For Nb2AsP (Cm), which share of Nb replaced by Ta brings the Young's modulus to 246 GPa, give or take 1 GPa? We find out by running PET-MAD-S 1.6 in UPET. In this set of calculations, runs are possible at 0, 25, 50 and 75 % and nowhere in between.

At 50 %, the first result is 248 GPa. That is too high, and one run cannot tell us which way to go, so we try 75 % next. It gives 258 GPa.

That step went the wrong way, so we try 0 %, on the other side. It gives 237 GPa. A linear estimate from the last two points puts the target near 32 %, so we run at 25 %, the closest setting, and get 242 GPa. No setting works here. The settings 25 % and 50 % are neighbours, and the target 246 GPa falls between their results without either being close enough. The best we can do is 50 %, at 248 GPa. Interpolating linearly, the target would be hit at about 42 %.